To settle which share of Te replaced by Se yields a mean nearest-neighbour distance of 2.50 Å for Mo4Te5S3 (Pm), within 0.01 Å, a series of rev-vdW-DF2 calculations was run in VASP 6.6.1. Runs are available at 0, 20, 60, 80 and 100 % and at no other settings.

To begin with, a run at 0 % gives 2.54 Å. The search began at the edge of the range, where the result turned out too high. That narrowed the options to settings on one side only, and the following run, with 20 %, gives 2.53 Å. Fitting a straight line to the last two points puts the target near 80 %. At 80 %, the nearest setting available, the result is 2.48 Å. On a linear estimate, the target lies at about 56 %. The nearest setting that can be used is 60 %, and it gives 2.50 Å. That falls inside the tolerance, which brings the search to a close.